Using PBEsol in VASP 6.6.1, runs at several settings of the biaxial strain in the (100) plane are made until the density of HfTi2VO8 (C222) lies within 0.005 g/cm³ of 5.254 g/cm³. Calculations are available only at -0.8, 0, +0.8 and +1.6 %.

We start at 0 %, which gives 5.324 g/cm³.

So far the value is too high. The next setting, +1.6 %, is chosen on the side indicated by the fact that stretching a crystal usually lowers its density, and it gives 5.254 g/cm³.

The target value 5.254 g/cm³ is reached within the tolerance, which ends the search.